The effective hole mass of CaS (rock salt) as a function of share of S replaced by Se

The aim here is to find the share of S replaced by Se at which the effective hole mass of CaS (rock salt) reaches 0.44 mₑ, within 0.01 mₑ. The calculations use PBE in CP2K. The settings available for the runs were 0, 25, 50, 75 and 100 %, and no others.

We start at 100 %, which gives 0.39 mₑ. With the first run at an extreme setting and its value too low, every remaining setting lies on one side of it. Of these, we take 50 % next, and it gives 0.44 mₑ. The result at 50 %, 0.44 mₑ, is close enough to 0.44 mₑ, and the search ends after two runs.